This page records a search for the biaxial strain in its plane that brings the band gap of GeSnSe2 (single layer) to 1.75 eV (tolerance 0.04 eV), using HSE06 in VASP 6.6.1. I used structures that had already been relaxed with rev-vdW-DF2. Runs are possible at 0, +1.5, +3 and +4.5 % and at no other settings.

Starting at 0 %, I get 1.27 eV. The next run uses +1.5 % and gives 1.49 eV. I chose it because the first run, made at the extreme setting, gave a result that was too low, so only settings on one side were left. The linear estimate from the last two points is about +3.3 %. I ran the closest available setting, +3 %, and got 1.66 eV. Not far enough yet, so the next run is further along at +4.5 %, which gives 1.85 eV. I stopped here without a setting that works. The neighbours +3 % and +4.5 % give results on either side of 1.75 eV, and neither falls within the tolerance. +3 % comes closest with 1.66 eV. Interpolating linearly between them gives about +3.7 %.